Which biaxial strain in the (001) plane gives GaN (zinc blende) an electronic permittivity of 5.990, within 0.009? We address this with PBEsol calculations in VASP 6.6.1. Calculations are available only at 0, +0.8, +1.6 and +2.4 %.

The first run, at 0 %, gives 5.942. At the edge of the available range, the first setting gives a value below the target. The search is thus restricted to one side. Setting +1.6 % is tried next and yields 6.050. A linear estimate from the last two runs points to about +0.71 %. We run the closest available setting, +0.8 %. This yields 5.993. This agrees with the target within the tolerance, and the search ends.